Selection of crystals of four elements by band gap

Among 11 crystals of four elements, one is sought whose band gap lies within 0.100 eV of 0.421 eV. Candidates are calculated one after the other, using HSE06@PBE in GPAW. LDA was used for the preceding structure relaxation. For all candidates, the mean atomic mass is known in advance. It is listed here.

| candidate | structure | mean atomic mass (u) |
|---|---|---|
| Ge2SnTe2Se | P3m1 | 99.69 |
| Zn3BeCd4Te8 | Pm | 104.72 |
| MgZn2CdO4 | Pm | 41.43 |
| AlGaInAs3 | Cm | 72.72 |
| KTlTeCl6 | F-43m | 64.86 |
| Hf3GeSn4N8 | Pm | 74.69 |
| LaLu2YO6 | P-3m1 | 67.38 |
| AlIn2As2P | Cm | 72.91 |
| Ba4Zr3HfO12 | Im-3m | 59.67 |
| TaAlGe2O6 | Fm-3m | 44.92 |
| K2TaNbO6 | R3m | 44.80 |

Earlier results for crystals of four elements show that a higher mean atomic mass mostly goes with a smaller band gap. This guides the choice of candidates. The search starts with KTlTeCl6. The result is 3.009 eV. Too high. Ge2SnTe2Se is chosen next for its higher mean atomic mass of 99.69 u. The result is 0.442 eV. That is close enough to 0.421 eV. This crystal is the one looked for.